My question here is simple: what pressure brings the band gap of InAlN2 (P-6m2) to 1.376 eV, give or take 0.020 eV? To find out, I ran r2SCAN calculations in VASP 6.6.1. Only the following settings could be computed: 0, 4, 8 and 16 GPa.

My first run, at 8 GPa, gives 1.316 eV. That is too low, and one run does not tell me which way to go, so I tried 16 GPa next. It gives 1.440 eV. Here the search comes up empty. The results for 8 GPa and 16 GPa, two neighbouring settings, lie on either side of the target of 1.376 eV, but both fall outside the tolerance. 8 GPa is the closer, giving 1.316 eV, and a straight line between the two reaches the target near 11.9 GPa.